The question was at which biaxial strain in the (010) plane Cd3TeSe2 (Cmc2_1) would have an in-plane stress of 0.803 GPa, to within 0.100 GPa. Calculations with PBEsol in SIESTA were used to answer it. We were able to run the calculations at -2, -1, +1 and +2 % and at no other settings.

The first setting tried was -2 %, and the result was -1.509 GPa.

At this point the value was too low. From physics, more stretching needs more tensile stress. Following this, +1 % was run next and gave 0.772 GPa.

This result was close enough to the target of 0.803 GPa, and the search was stopped after two runs.